**A survey of crystals of four elements for a chosen effective hole mass**

Calculations with PBEsol in VASP are used to identify which of 15 crystals of four elements reaches an effective hole mass of 1.1 mₑ, within 0.1 mₑ, by taking the candidates one at a time.

Earlier calculations give the minimum direct gap of each candidate, and these values are listed in the table below.

```
candidate           minimum direct gap (eV)
Zr3PbO4F6 (Fm-3m)                     3.461
AlGaInP3 (C222_1)                     1.477
MgCdGe2O6 (Pmn2_1)                    1.932
ZrHfTi2O8 (I-4)                       3.311
Mg2GaIn3O8 (R-3m)                     1.959
MgCd5Se4S2 (P3m1)                     0.763
VPb2BiO6 (Amm2)                       1.249
NaLi2CuS2 (P-6m2)                     0.569
CsNb2BiO7 (P4/mmm)                    1.983
AlGaIn3P5 (R3m)                       0.780
BeCd2SeS2 (Imm2)                      1.538
Mg5HgTe4Se2 (P3m1)                    0.571
Zn4Te2SeS (P-42m)                     0.898
LuYSc2O6 (P4/mmm)                     2.417
ScAl3Cd2O8 (R-3m)                     2.470
```

The choice of candidates is guided by what earlier results show for crystals of four elements, namely that those with a larger minimum direct gap mostly have a larger effective hole mass.

1. We start with NaLi2CuS2, for which the calculation gives 0.6 mₑ.
2. The result falls short of the target. We therefore choose AlGaInP3, with its larger minimum direct gap of 1.477 eV, and the calculation gives 0.2 mₑ.
3. The result for AlGaInP3 moved away from the target, against the rule of thumb, so the minimum direct gap is clearly not all that counts. The search continues nonetheless. Since the value lies below the target, we turn to a crystal with a larger minimum direct gap, namely ZrHfTi2O8 with 3.311 eV, and obtain 1.7 mₑ.
4. Drawing a straight line through the two latest results, we expect the target near a minimum direct gap of 2.577 eV. The closest remaining candidate is ScAl3Cd2O8 (2.470 eV), which yields 1.2 mₑ.

Because this result meets the target of 1.1 mₑ within the tolerance, this crystal is the one the search was after.